The task: find the biaxial strain in the (001) plane at which Ni2Cu5 (C2/m) has a mean nearest-neighbour distance of 2.506 Å, within 0.002 Å. We calculate with CHGNet 0.3.0 in the chgnet package. Runs are available at 0, +1.2, +2.4 and +3.6 % and at no other setting, so the answer must be one of these.

The first run, at 0 %, gives 2.517 Å. Our first choice is the setting at one end of the range, and the result is too high. Only one side is left to search. We continue with +2.4 %, which gives 2.493 Å. The last two runs, joined by a straight line, put the target at about +1.1 %. We take +1.2 % as the nearest setting and find 2.507 Å. This result meets the target within the tolerance, and the search ends.